Determination of the thickness of a film with (0001) faces yielding a specified mean nearest-neighbour distance for Al2O3 (R-3c)

Calculations with PBE in VASP were used to find the thickness of a film with (0001) faces at which Al2O3 (R-3c) attains a mean nearest-neighbour distance of 1.829 Å, within 0.002 Å. Calculations can be performed only at the following settings: 6.6, 8.7, 10.9 and 13.1 Å.

A first run was made at 6.6 Å and gave 1.793 Å. With the first run placed at the end of the range and its value found to be too low, the settings on one side were excluded. The calculation at 8.7 Å followed and gave 1.807 Å. Continuing in the same direction, a run was made at 13.1 Å, which yielded 1.828 Å. The target is thus reached at 13.1 Å, with 1.828 Å.